## On the biaxial strain in the (0001) plane at which YAlO3 (R-3c) attains a set minimum direct gap

The biaxial strain in the (0001) plane is to be found at which YAlO3 (R-3c) has a minimum direct gap of 7.054 eV, within 0.007 eV. Calculations are done with HSE06@PBE in GPAW. The crystal structures had been relaxed with a different method, PBEsol, before these calculations. Runs can be performed at the following settings only: -0.5, 0, +0.5 and +1 %.

A first run at 0 % gives 7.076 eV. This lies above the target. For a second point, the run at -0.5 % gives 7.116 eV. A straight line through the last two runs reaches the target at about +0.27 %. The nearest available setting, +0.5 %, gives 7.053 eV. With this, the target of 7.054 eV is matched within the tolerance. The search ends here.